# Finding the pressure that gives RuO4 (P-43n) the wanted band gap

Which pressure gives RuO4 (P-43n) a band gap of 2.30 eV, within 0.01 eV? Calculations with rev-vdW-DF2 in VASP will tell us. Before guessing, remember that the setting can only be 0, 0.5, 1 and 2 GPa, because those are the runs we are able to do.

First we try 0 GPa, which gives 2.35 eV.

Look at where we started: an end of the range, and the value was already too high. Only one direction is left, so we go to 1 GPa, which gives 2.26 eV.

A linear estimate from the last two runs points to about 0.56 GPa. Taking the nearest available setting, 0.5 GPa, we get 2.30 eV.

So we are within the tolerance of the target and can stop here.